Minimum direct gap of HfMoO5 (Pm) as a function of strain along [100] under uniaxial stress

We search for the strain along [100] under uniaxial stress that brings the minimum direct gap of HfMoO5 (Pm) to 1.442 eV within 0.040 eV, using PBE in CP2K. The setup permits calculations at -3, -1.5, 0, +1.5 and +3 % and at no other settings.

At +1.5 %, the first run yields 1.257 eV. With the value too low and only one run done, we test +3 % to find the direction. It returns 1.428 eV. That meets the target of 1.442 eV within the tolerance, and the search stops.